## Picking a crystal by its Drude plasma energy from crystals of the CsCl type that contain magnesium

Which of 9 crystals of the CsCl type that contain magnesium has a Drude plasma energy of 3.479 eV, within 0.200 eV? The Drude plasma energy is calculated with PBE in VASP 6.6.1, one candidate at a time.

Earlier calculations give the following volumes per atom for the candidates.

| candidate | volume per atom (Å³) |
|---|---|
| LaMg | 31.17 |
| YMg | 27.44 |
| LuMg | 25.85 |
| MgRh | 15.20 |
| MgAu | 18.00 |
| MgPd | 16.14 |
| MgAg | 18.53 |
| MgNi | 14.16 |
| MgSc | 23.28 |

Earlier results for crystals of the CsCl type that contain magnesium show that those with a larger volume per atom mostly have a lower Drude plasma energy. This guides the choice of candidates.

We start with MgSc and obtain 4.268 eV. The result is above the target. We move to a larger volume per atom and take LuMg (25.85 Å³), which gives 4.738 eV. The result for LuMg moved away from the target, against the rule of thumb, so the volume per atom is not all that matters. Since that is too high, LaMg, with a larger volume per atom of 31.17 Å³, is next. Result: 3.563 eV. That is the crystal sought. Search complete after three runs.